This search looks for a crystal among 13 crystals that contain gallium whose minimum direct gap comes to 1.942 eV, to within 0.090 eV. Each is calculated in turn with LDA in SIESTA 5.4.2. Structures were relaxed beforehand with r2SCAN. Mean atomic mass, already available, per candidate:

| candidate | structure | mean atomic mass (u) |
|---|---|---|
| AlGa2InP4 | P-4m2 | 50.6 |
| Al4Ga2Sb5As | Cm | 77.6 |
| Ga6AsP5 | P3m1 | 54.0 |
| ZnGa4CdO8 | F-43m | 41.8 |
| Al4GaP5 | Imm2 | 33.3 |
| ScGaO3 | P6_3/mmc | 32.5 |
| GaIn4P5 | Imm2 | 68.4 |
| GaN | zinc blende | 41.9 |
| Ga7BP8 | Pm | 46.7 |
| ScGa2In3N6 | C2 | 51.1 |
| Y2GaInO6 | R3 | 45.8 |
| Al7GaAs8 | P-4m2 | 53.6 |
| ScGa5N6 | P-4m2 | 39.8 |

For crystals that contain gallium, a higher mean atomic mass has mostly gone with a smaller minimum direct gap in earlier results. That trend steers the selection.

AlGa2InP4 is run first and gives 1.350 eV.

The result is below target, so ZnGa4CdO8, with a lower mean atomic mass of 41.8 u, is next. It gives 2.082 eV.

Linear estimate: mean atomic mass near 43.5 u. GaN, at 41.9 u, is nearest among those left and gives 1.893 eV.

Target met. This crystal ends the search after three runs.